For Cu2O (Pn-3m), the share of Cu replaced by Ag is varied until the formation energy reaches -0.3383 eV/atom within 0.0200 eV/atom. Each run is a PBE calculation in the unnamed code. Results are available for 0, 25, 50, 75 and 100 %, and nowhere in between.

The first run, at 0 %, gives -0.3928 eV/atom.

With the first run at an extreme setting and a result below the target, there is no room to go further out. The search continues with 25 % and obtains -0.3489 eV/atom.

This is within the tolerance, so the search ends here.